Finding the biaxial strain in the (0001) plane that gives HfS2 (CdI2 type) a chosen density

We want to find the biaxial strain in the (0001) plane at which HfS2 (CdI2 type) has a density of 5.871 g/cm³, with a tolerance of 0.010 g/cm³. To do this, we run PET-MAD-S 1.6+D3(BJ) calculations in UPET at several settings. Runs were not possible at arbitrary settings. We could use 0, +0.8, +1.6 and +2.4 % and no others.

The first run, at +2.4 %, gives 5.803 g/cm³. The result so far is too low. Since stretching a crystal usually lowers its density, the next setting should lie on the side that corrects this, so we ran +0.8 %, which gave 5.937 g/cm³. A linear estimate from the last two runs puts the target at roughly +1.59 %. The nearest setting available is +1.6 %, and the run there yields 5.870 g/cm³. This result meets the target within the tolerance, so we stopped the search at this point.